### Finding the biaxial strain in the (0001) plane that gives ZrS2 (CdI2 type) a set band gap

We want the biaxial strain in the (0001) plane at which the band gap of ZrS2 (CdI2 type) reaches 1.48 eV, within 0.03 eV. G0W0@PBE calculations in ABINIT 10.8.3 answer this. PBE+D3(BJ) provides the relaxed structures. The calculations here start from them. We restrict the search to the settings we can compute, which are -4.5, -3, -1.5 and 0 %.

Run one uses -1.5 % and yields 1.33 eV.

This is below the target. We do not yet know the direction, so a second run at 0 % follows. It yields 1.46 eV. That is close enough to 1.48 eV, and we stop here after two runs.